The pressure that gives CrF6 (R-3) a chosen band gap

For CrF6 (R-3), the aim is to locate the pressure at which the band gap equals 6.09 eV within 0.02 eV. The runs below were done with r2SCAN50 in VASP 6.6.1. Atomic positions and cells were taken from a prior relaxation with r2SCAN+rVV10. Calculations for this entry are available only at 0, 2, 4 and 6 GPa.

The opening run is made at 2 GPa and comes out at 6.05 eV. That falls short of the target, but one run alone does not reveal the direction to take. A second run at 4 GPa yields 5.97 eV. The last step went the wrong way, so the next run is at 0 GPa, on the other side, and gives 6.16 eV. Between the neighbouring settings 0 GPa and 2 GPa the result passes the target of 6.09 eV, but neither of them lands within the tolerance. The best available is 2 GPa, which gives 6.05 eV, and a straight line drawn between the two results meets the target at about 1.3 GPa.